I want to find the share of W replaced by Ta at which WSiGe (Cm) has a volume per atom of 14.36 Å³, within 0.06 Å³. For this I use MACE-MPA-0 in MACE 0.3.16. My calculations are limited to the following settings: 0, 25, 50, 75 and 100 %.

At 75 % I obtain 15.18 Å³. That is too high, and a single run does not tell me which way to go, so I try 50 % next. This gives 14.89 Å³. From a straight line through the two latest points I estimate about 4 %. So I run at 0 %, the nearest setting available, and find 14.40 Å³. That meets the target 14.36 Å³ within the tolerance, and I stop.

The table below lists all the runs I have just described, in the order in which I made them.

```
share replaced (%)  volume per atom (Å³)
75                                 15.18
50                                 14.89
0                                  14.40
```